At what biaxial strain in the (001) plane does the minimum direct gap of Mg2ZnO3 (I4/mmm) reach 3.50 eV, within 0.01 eV? We answer this with calculations using LDA in CP2K. Only the following settings are available for runs: -0.75, 0, +0.75 and +1.5 %.

At +1.5 %, the starting point, the result is 3.30 eV. An initial calculation at the limit of the range gave a value below the target. Only settings in one direction are therefore left, and 0 % follows with 3.44 eV. Drawing a straight line through the last two results, we expect the target near −0.64 %. We run at −0.75 %, the closest setting available, and obtain 3.51 eV. With 3.51 eV at −0.75 %, the target is met. In total we needed three runs.

The table below lists every run described above, in the order in which it was carried out.

```
strain (%),minimum direct gap (eV)
1.5,3.30
0,3.44
-0.75,3.51
```